At which thickness of a film with (11-20) faces does the band gap of Zn2Hg2SeS3 (P3m1) reach 1.31 eV, within 0.03 eV? We answer this with PBE calculations in VASP. In this exercise, calculations are limited to 4.1, 6.1, 8.2 and 10.2 Å.

Our first run is at 4.1 Å. The result is 1.84 eV.
With 6.1 Å, the next run gives 1.62 eV. This is the only direction left, because the first run used the last setting at one end of the range and its value was too high.
This is an improvement, but not yet enough, so we continue to 10.2 Å and get 1.18 eV.
One of the runs at 6.1 Å and 10.2 Å is above the target and the other below, so we go to 8.2 Å in between. The result is 1.32 eV.
This lies within the tolerance of the target, so no further runs are needed.

All runs so far are summarised below, listed in the order in which they were made.

```
thickness (Å)  band gap (eV)
4.1                     1.84
6.1                     1.62
10.2                    1.18
8.2                     1.32
```